The target is a mean nearest-neighbour distance of 2.118 Å for KTi2BiO6 (Fm-3m), with a tolerance of 0.001 Å, and the setting to be varied is the pressure. The calculations are done with PBE+SOC in the unnamed code. For this question, the available settings are 0, 2, 4, 6 and 8 GPa. Runs at any setting in between cannot be made.

The first calculation, at 4 GPa, gives 2.111 Å. So far the value is too low. Since pressure usually brings the atoms closer together, the next setting should lie on the side that corrects this, and 2 GPa was chosen. It gave 2.118 Å. The value now agrees with the target of 2.118 Å within the tolerance, and the search is complete after two runs.